Target: band gap of GeSiC2 (P3m1) at 1.563 eV ± 0.004 eV. Variable: biaxial strain in the (0001) plane. Method WC, program FLEUR. Relaxation was done separately, with PBEsol. Runs are available only at -1, 0, +1 and +2 %.

Start at 0 %. Result: 1.608 eV.

Too high. One run does not show the direction, so a second run at +2 %: 1.646 eV.

Wrong way. Try -1 %: 1.561 eV.

That meets the tolerance. No further runs needed.

For reference: 1.563 eV exactly at about -0.96 % (interpolated).

Run list, in order of execution:

| strain (%) | band gap (eV) |
|---|---|
| 0 | 1.608 |
| 2 | 1.646 |
| -1 | 1.561 |